We search for the strain along [110] under uniaxial stress that sets the volume per atom of ZnSe (zinc blende) to 23.71 Å³ within 0.02 Å³. Each run uses PBE in GPAW. Calculations are available only at -2.4, -1.2, 0, +1.2 and +2.4 %.

The first run, at 0 %, gives 23.48 Å³. The result to date is too low. The next step follows from the fact that stretching a crystal usually gives it more volume. Setting +1.2 % gives 23.60 Å³. We draw a straight line through the last two results. It reaches the target at about +2.3 %. At +2.4 %, the nearest option, we obtain 23.71 Å³. With this result inside the tolerance, the search stops.